### Finding a target surface energy among films with (0001) faces that contain aluminium

Among 9 films with (0001) faces that contain aluminium, I looked for one with a surface energy of 1.804 J/m² to within 0.050 J/m², running PET-MAD-S 1.6 in UPET on one candidate after the other. Here is the mean nearest-neighbour distance of each candidate, taken from earlier calculations:

```
candidate      crystal structure    film  mean nearest-neighbour distance (Å)
YAl3(0001)              P6_3/mmc   9.1 Å                               2.8171
LaAl3(0001)             P6_3/mmc   9.2 Å                               2.8511
AlCoW(0001)               P3_112   8.5 Å                               2.5002
Al2Cu(0001)            CdI2 type   6.2 Å                               2.6112
Ti4Al3(0001)              P6_3/m  11.2 Å                               2.7258
Al(0001)                     hcp   4.7 Å                               2.8161
AlInTe3(0001)                R-3   6.5 Å                               2.7706
LuAl3(0001)             P6_3/mmc   9.2 Å                               2.8095
AlMoSi(0001)              P3_212   8.8 Å                               2.5618
```

Among films with (0001) faces that contain aluminium, a larger mean nearest-neighbour distance has mostly gone with a lower surface energy in earlier results, so the next candidate is chosen accordingly.

The first candidate is LuAl3(0001), with a surface energy of 1.298 J/m². Too low. The next candidate is Ti4Al3(0001), whose mean nearest-neighbour distance is smaller at 2.7258 Å, and it gives 1.813 J/m². The value is acceptably close to 1.804 J/m², which makes this crystal the answer.